### Finding the biaxial strain in the (111) plane that gives BaCaTi2O6 (Fm-3m) the wanted mean nearest-neighbour distance

At which biaxial strain in the (111) plane does the mean nearest-neighbour distance of BaCaTi2O6 (Fm-3m) reach 2.1413 Å, within 0.0020 Å? To answer this I ran calculations with rigid-ion Morse in LAMMPS. As it stands, we can compute results at -1.5, -0.75, 0, +0.75 and +1.5 % and at no other settings.

The first run, at 0 %, gave 2.1288 Å. With the result too low, I relied on the fact that stretching a crystal usually moves its atoms apart. That points towards +0.75 %, which gave 2.1348 Å. The last two runs, joined by a straight line, suggest about +1.56 %. At +1.5 %, the nearest setting available, the result was 2.1409 Å. As this is within the tolerance, no further runs were needed. The search took three runs in total.